Finding the biaxial strain in the (001) plane that gives Al2In3As5 (Cm) the wanted band gap

The target is a band gap of 0.980 eV for Al2In3As5 (Cm), within 0.006 eV, and the setting to be found is the biaxial strain in the (001) plane. All runs use r2SCAN in VASP 6.6.1. Calculations can be run only at the following settings: -1.5, -0.75, 0, +0.75 and +1.5 %.

Starting at 0 %, the calculation gives 0.934 eV. The value is too low, and a single run does not indicate the direction. A second run at -0.75 % therefore follows, and it gives 0.960 eV. Drawing a straight line through the last two results gives about -1.33 % for the target. The closest setting that can be run is -1.5 %. It gives 0.979 eV. With this result inside the tolerance, the search for 0.980 eV is complete after three runs.